Using VASP at the RPBE level, we looked for a crystal among 11 crystals of four elements whose effective electron mass is 0.16 mₑ, within 0.03 mₑ, one calculation at a time. Relaxation of the structures had been done with PBE ahead of these runs. Earlier calculations give the minimum direct gap of each candidate:

```
candidate           minimum direct gap (eV)
BaZr2PbO6 (Pmm2)                       3.59
BaZrAl2O6 (R32)                        3.15
Ba2TaAlO6 (Fm-3m)                      3.58
ScAlIn2N4 (Cm)                         1.18
YSc2Al2N5 (R3m)                        1.36
AlGaInAs3 (Imm2)                       0.40
NaLiNb2O6 (R3)                         3.25
YAlIn2N4 (Cm)                          0.91
NbPb2SbO6 (Amm2)                       1.71
BaCaTi2O6 (P4/mmm)                     2.05
YSc2In2N5 (R3m)                        1.79
```

The choice is guided by earlier results for crystals of four elements: in these, a larger minimum direct gap usually comes with a larger effective electron mass.

We began with YSc2Al2N5, which gives 0.33 mₑ. The result is above the target, so we moved to YAlIn2N4, whose minimum direct gap is smaller at 0.91 eV. It gives 0.15 mₑ. So this is the one, and the search is complete after two runs.